### Selection among crystals of space group R3m that contain phosphorus by mean nearest-neighbour distance

To find a crystal with a mean nearest-neighbour distance of 2.391 Å (tolerance 0.030 Å) among 12 crystals of space group R3m that contain phosphorus, we calculated candidates individually with MACE-MPA-0 in MACE. Already known for all candidates, the mean atomic mass is shown below.

| candidate | mean atomic mass (u) |
|---|---|
| GaBAsP | 46.61 |
| B12SbP | 20.18 |
| Ca3BiPO8 | 37.55 |
| AlGaSbP | 62.36 |
| LuYBiP | 125.96 |
| Al3GaAsP3 | 39.81 |
| ScAgPBr | 65.93 |
| GaIn4As3P2 | 81.57 |
| GaTlP2 | 84.01 |
| In2AsP | 83.88 |
| Al4AsP3 | 34.47 |
| GaSbAsP | 74.34 |

The choice of the next candidate was based on earlier results for crystals of space group R3m that contain phosphorus, in which a higher mean atomic mass mostly accompanies a larger mean nearest-neighbour distance. With AlGaSbP as the first candidate, the mean nearest-neighbour distance is 2.459 Å. Being too high, the value calls for a lower mean atomic mass. For Al3GaAsP3, with 39.81 u, the result is 2.392 Å. Accordingly, this is the crystal being sought, found after two runs.